# Search over shear strain between [110] and [001] for a chosen mean nearest-neighbour distance of Si3Ge (P-4m2)

For Si3Ge (P-4m2), the shear strain between [110] and [001] is varied until the mean nearest-neighbour distance reaches 2.366 Å within 0.001 Å. All runs use PET-MAD-S 1.6 in UPET. Only the settings 0, +1.5, +3 and +4.5 % are supported for runs.

At 0 %, the first run yields 2.371 Å.

With the first run at an end of the range and its value too high, only one direction is left to explore. The workflow continues with +1.5 %: 2.365 Å. This is within the tolerance of the target, and the search ends after two runs.